Calculations with PET-OMAD-S in UPET determine the share of Ca replaced by Pb that brings the Grüneisen parameter of CaS (rock salt) to 2.32 within 0.05. Only the settings 0, 25, 50, 75 and 100 % are available for runs.

Starting at 0 %, the result is 1.29. With the value from the extreme setting too low, the search moves inward to 25 %, which gives 1.45. The step helped but not enough. Continuing to 50 % gives 1.75. By a straight line through the last two runs, the target lies at about 97 %. Run at 100 %, the nearest available: 2.30. The search is complete after four runs, as this result lies within tolerance.